### Finding the share of Sc replaced by Al that gives Sc3InN4 (Pmmm) a chosen maximum zone-centre vibration frequency

The target is a maximum zone-centre vibration frequency of 668.66 cm⁻¹ for Sc3InN4 (Pmmm), within 7.00 cm⁻¹, and the variable to adjust is the share of Sc replaced by Al. Each run was a calculation with r2SCAN in the unnamed code. The calculations were limited to the settings 0, 33.3, 66.7 and 100 %. Any answer therefore refers to one of these values rather than to a point in between.

I started at 66.7 %, which gives 736.96 cm⁻¹. As the value is too high and the right direction is not yet known, the next run was at 0 %. It gives 609.21 cm⁻¹. The last two runs, joined by a straight line, point to about 31 %. At 33.3 %, the closest setting to that, the value is 671.87 cm⁻¹. This lies close enough to the target of 668.66 cm⁻¹, and the search was therefore stopped after three runs.